At which biaxial strain in the (110) plane does the band gap of Si5Ge (I-4m2) come to 0.375 eV, within 0.009 eV? The question is addressed by calculations with PBEsol, carried out in GPAW. Runs can be carried out at -1.5, -1, -0.5 and 0 %, and at no other settings.

A first calculation is made at 0 % and gives 0.434 eV.

Because the opening run at the extreme end of the range already produced a value above the target, the search could move in one direction only. At -0.5 % the result was 0.376 eV. In total two runs were needed, as this result falls within the tolerance.